Runs with PBE in VASP determine at which biaxial strain in the (001) plane the volume per atom of Gd2CuO4 (I4/mmm) equals 13.071 Å³, within 0.060 Å³. Only the settings -3, -1.5, 0, +1.5 and +3 % are available for runs.

Starting at +3 %, the calculation gives 13.695 Å³. The value so far is too high. Since stretching a crystal usually gives it more volume, the search moves to 0 %, which gives 13.088 Å³. This lies within the tolerance of the target, so the search ends here.